**Finding the strain along [001] under uniaxial stress that gives AlCo (CsCl type) a chosen c-axis product of resistivity and mean free path**

The goal is to find the strain along [001] under uniaxial stress that gives AlCo (CsCl type) a c-axis product of resistivity and mean free path of 15.23 ×10⁻¹⁶ Ω m², within 0.30 ×10⁻¹⁶ Ω m². Calculations with optB86b-vdW in VASP are used for this. The calculations can only be done at -2, -1, +1 and +2 %.

I started at -1 %. This gives 17.89 ×10⁻¹⁶ Ω m². So far the value is too high. A single run cannot show the direction. The next run is at +2 %. It gives 12.57 ×10⁻¹⁶ Ω m². A straight line through the last two runs reaches the target at about +0.5 %. The nearest available setting is +1 %. It gives 15.16 ×10⁻¹⁶ Ω m². This result is within the tolerance of the target. The search ends here.